For Ir (hcp), the aim is a strain normal to the plane of 1.2 %, within 0.1 %. The biaxial strain in the (0001) plane is varied, and each setting is calculated with PET-MAD-S 1.6 in UPET. No settings other than -2, -1, +1 and +2 % can be run.

Starting at -1 %, the calculation returns 0.6 %. The value so far is too low. It is known that a crystal that is stretched in a plane usually gets thinner across it. The next run therefore uses -2 %, which gives 1.2 %. The target of 1.2 % is thus met within the tolerance. The search ends after two runs.